For Zn3CdSe2S2 (P3m1), the strain along [1-100] under uniaxial stress is adjusted until the volume per atom comes to 22.25 Å³, within 0.02 Å³. The volume per atom is calculated with Stillinger-Weber in LAMMPS 22 Jul 2025. Runs are available only at -2.4, -1.2, 0, +1.2 and +2.4 %.

The first setting is 0 %. It gives 22.37 Å³. So far the result is too high. Because stretching a crystal usually gives it more volume, the search moved to -2.4 %. That run gave 22.16 Å³.

A straight line through the last two results meets the target near -1.4 %. The run at -1.2 % gives 22.26 Å³. The target of 22.25 Å³ is reached within the tolerance. The search ends here after three runs.